We have 9 crystals of space group R3m and want one whose maximum zone-centre phonon frequency without LO shift is 209 cm⁻¹, give or take 10 cm⁻¹. We calculate the maximum zone-centre phonon frequency without LO shift for one candidate after another with PET-MAD-S 1.6 in UPET. Earlier calculations already give the bulk modulus of each candidate, so we list them here.

```
candidate   bulk modulus (GPa)
AlInSbN                   68.6
Sn2Pb3SeS4                53.8
Al2Ga2InP5                76.0
In5Sb4As                  45.8
Ga5SbAsP3                 67.9
Al3Ga2As5                 66.8
In5As3P2                  59.3
BeGeAs2                   67.4
In7Sb6As                  45.3
```

Earlier results for crystals of space group R3m show that those with a higher bulk modulus mostly have a higher maximum zone-centre phonon frequency without LO shift. We use that to pick which candidate to try.

1. We start with AlInSbN, and its maximum zone-centre phonon frequency without LO shift comes out at 683 cm⁻¹.
2. Since we're above the target, we try In7Sb6As, with its lower bulk modulus of 45.3 GPa. It gives 210 cm⁻¹.

This crystal fits 209 cm⁻¹, and the search ends here after two runs.